The task is to find the thickness of a film with (100) faces at which Ni2SiGe (Pmn2_1) has a mean nearest-neighbour distance of 2.2940 Å, to within 0.0002 Å. Calculations with PBE, run in VASP, are used for this. The admissible settings are 5.1, 6.8, 8.5 and 10.2 Å, and no values between them are computed.

At 5.1 Å, the starting point, the result is 2.2865 Å. Since the first run sat at the end of the available range and fell short of the target, the remaining candidates all lie on one side. 8.5 Å is taken next and yields 2.2945 Å. Between 5.1 Å and 8.5 Å the value passes the target. The next run, at 6.8 Å, yields 2.2940 Å. The target is reached within the tolerance after three runs, and the search ends here.